The target was a transverse speed of sound of 3.79 km/s, within 0.07 km/s, among 10 crystals that contain silicon. Calculations used MACE-MPA-0 in MACE, one candidate at a time.

Values of volume per atom for all candidates were available from earlier calculations and are tabulated below.

```
candidate,structure,volume per atom (Å³)
NbSiN2,P3m1,11.3
Si3Sn,R-3m,23.8
Ba2Sr2Si5Sn3,Cm,28.2
Ni3PtSi4Ge4,I4/mmm,15.6
Co3PdSiGe,Pmma,12.3
Ti3Co3SiGe2,P-62m,13.5
PtIrSi,Pm,14.4
MgSiN2,P3m1,11.0
Lu2Si3N4O3,P-42_1m,11.6
ScInSi2O7,C2/c,12.2
```

The search drew on earlier results for crystals that contain silicon, in which a larger volume per atom mostly coincided with a lower transverse speed of sound.

First, PtIrSi was calculated. Its transverse speed of sound came out as 1.64 km/s.

Below target, so the search moved to a smaller volume per atom: MgSiN2 (11.0 Å³) gave 3.78 km/s.

It matched 3.79 km/s within the tolerance, which identified it as the crystal looked for. The search took two runs.